The density of CdPbS2 (P3m1) as a function of the pressure

The question here is which pressure brings the density of CdPbS2 (P3m1) to 5.437 g/cm³ within 0.020 g/cm³, and we address it with PBE in VASP. Runs were possible at 0, 1, 2, 3 and 4 GPa and at no other settings, which limits the question to these points.

The search opens with a run at 3 GPa, which gives 5.550 g/cm³.

The value so far was too high. Because pressure raises the density, the next run used 1 GPa, which gave 5.314 g/cm³.

A linear estimate from the last two runs points to about 2.0 GPa, so we run at 2 GPa, the closest available setting, and obtain 5.436 g/cm³.

That is close enough to the target of 5.437 g/cm³, and the search is complete after three runs.